The task is to find, among 12 arsenic-doped crystals, one with a change in volume per atom of -2.717 %, within 0.300 %. Candidates are calculated one after another with PBEsol in Quantum ESPRESSO 7.5.

The table below gives the distance to the site's neighbours for each candidate, taken from earlier calculations.

| candidate | crystal structure | defect | mean distance to neighbours (Å) |
|---|---|---|---|
| Ca3GeO | Imma | As-doped, cell of 30 atoms | 3.33 |
| CsAuTe | Pmma | As-doped, −2.4% biaxial strain in the (001) plane, cell of 24 atoms | 2.43 |
| Be5SO4 | R3m | As-doped, cell of 40 atoms | 2.08 |
| HfPtSi2 | Pmn2_1 | As-doped, cell of 32 atoms | 2.77 |
| Zn2CdO3 | P6_3mc | As-doped, cell of 36 atoms | 2.50 |
| LaSn3 | Cu3Au type | As-doped, cell of 32 atoms | 3.30 |
| Si2GeC | R3m | As-doped, cell of 32 atoms | 2.41 |
| LiFeP | P4/nmm | As-doped, cell of 24 atoms | 2.31 |
| KBe2BO3F2 | R32 | As-doped, cell of 36 atoms | 1.98 |
| NiSbS | P2_13 | As-doped, cell of 24 atoms | 2.42 |
| ZrSiC2 | R3m | As-doped, cell of 28 atoms | 2.46 |
| Li5GaTeN2 | P4/mmm | As-doped, cell of 36 atoms | 2.78 |

Earlier results for arsenic-doped crystals show that those with a larger distance to the site's neighbours mostly have a smaller change in volume per atom, and we use this to guide the choice.

The first candidate is As-doped LiFeP, and its change in volume per atom comes out as 1.093 %. The value is too high. As-doped Li5GaTeN2, whose distance to the site's neighbours is larger at 2.78 Å, comes next and gives -2.670 %. This crystal meets the target within the tolerance, and no further candidates need to be checked.